You want to know which of 9 crystals that contain iodine comes to a band gap of 5.51 eV, give or take 0.20 eV. I work through them one at a time with LAK in VASP. The structures come from an earlier relaxation with PBE, not with the method used here. The mean atomic mass is known for all candidates, as listed below.

```
candidate           structure  mean atomic mass (u)
KSnI3        cubic perovskite                 107.7
Au2PTe3I2                  Pm                 132.7
Cs2GaTlI3F3               R3m                  97.8
CsBaI2Cl               P4/mmm                 111.9
Ca8SbAsP2I4               P-1                  67.9
Li12IBr2Cl9              C2/m                  28.7
Cs2SnI3Br3               Fmm2                 111.7
BaIF                   P4/nmm                  94.4
Ag4I3Cl                 Pm-3m                 106.0
```

I let earlier results for crystals that contain iodine guide the choice. In those, the band gap is mostly smaller where the mean atomic mass is higher.

I start with Cs2GaTlI3F3, which gives 1.47 eV.

Too low, so I move to a lower mean atomic mass. Li12IBr2Cl9 has 28.7 u and comes out at 5.46 eV.

This lies within the tolerance, so the search ends with this crystal after two runs.